Task: find the biaxial strain in the (001) plane at which CsRbNaYCl6 (F-43m) has a volume per atom of 29.3 Å³ (tolerance 0.1 Å³). Method: PBEsol, in GPAW. The admissible settings are -2.4, -1.6, -0.8 and 0 %, and no others.

First run, at 0 %: 29.7 Å³. The value is too high. Given that stretching a crystal usually gives it more volume, the appropriate next setting is -1.6 %. The run with -1.6 % gives 28.9 Å³. Estimate (straight line, last two runs): -0.80 %. Available setting closest to it: -0.8 %, with 29.3 Å³. The result lies within the tolerance around the target 29.3 Å³. The search stops after three runs.